# Crystals that contain indium selected by their formation energy

One by one, 11 crystals that contain indium are calculated with r2SCAN in VASP 6.6.1, with the goal of finding a formation energy of -0.413 eV/atom within 0.020 eV/atom. Earlier calculations provide the mean nearest-neighbour distance for all of the candidates, summarised in the table that follows.

| candidate | structure | mean nearest-neighbour distance (Å) |
|---|---|---|
| Sc4InBN6 | P3m1 | 1.98 |
| Al2GaIn2Sb4As | C2 | 2.66 |
| In6As5N | P31m | 2.44 |
| AgInTe2 | P-4m2 | 2.79 |
| GaInP2 | R3m | 2.41 |
| GaInBiAs | Pmm2 | 2.62 |
| Al2InAs2P | Imm2 | 2.45 |
| AlIn2As3 | P3m1 | 2.54 |
| In4SbP2N | P-4m2 | 2.48 |
| Sc3GaIn2As2N8 | Pm | 2.00 |
| AlIn5As5P | Pmm2 | 2.56 |

The choice of candidates is guided by earlier results for crystals that contain indium, in which a larger mean nearest-neighbour distance usually came with a higher formation energy.

A first calculation on Sc3GaIn2As2N8 yields -0.549 eV/atom. Being below the target, this result leads us to GaInP2, which has a larger mean nearest-neighbour distance of 2.41 Å. The calculation returns -0.405 eV/atom. The search thus ends with this crystal, which matches the target of -0.413 eV/atom within the tolerance. In total it took two runs.